We sought which of 15 films with (0001) faces has an ionisation energy of 6.51 eV, within 0.20 eV, calculating the ionisation energy one candidate at a time with PBE in GPAW 26.7.0. Structural relaxation preceded these calculations and was done with PBEsol.

The following table collects the band gaps of the candidates, which are known from earlier calculations.

```
candidate         crystal structure                    film  band gap (eV)
Si15As2N18(0001)                  –  7 Å, As at the surface            1.2
Ge(0001)                   P6_3/mmc        19.7 Å, H-capped            0.2
In2O3(0001)                    R-3c                   7.3 Å            1.7
CaMg2Sb2(0001)                    –  8 Å, Mg at the surface            1.5
Si(0001)                   P6_3/mmc        12.6 Å, H-capped            0.8
Ba9Al2GaN9(0001)                  –  8 Å, Al at the surface            0.6
SiO2(0001)                        –   7 Å, O at the surface            3.8
Si5Se2O8(0001)                    –  9 Å, Se at the surface            2.4
Li2MnO2(0001)                 P-3m1                  15.7 Å            0.2
Ba9GaIn2N9(0001)                  –  8 Å, In at the surface            0.6
ScAl3O6(0001)                     –  9 Å, Sc at the surface            1.7
In2S3(0001)                    R-3c                   5.9 Å            1.4
Na3Bi(0001)                P6_3/mmc                   9.6 Å            0.2
C(0001)                    P6_3/mmc        10.4 Å, H-capped            2.4
Si15P2N18(0001)                   –   7 Å, P at the surface            1.4
```

The choice among the candidates is guided by earlier results for films with (0001) faces, in which a larger band gap mostly came with a higher ionisation energy. Calculated first, Li2MnO2(0001) has an ionisation energy of 1.56 eV. The value lies below the target, and the next candidate, Si5Se2O8(0001), has a larger band gap of 2.4 eV. It yields 6.45 eV. Since this lies within the tolerance, this crystal is the one that was looked for, and two runs were needed in all.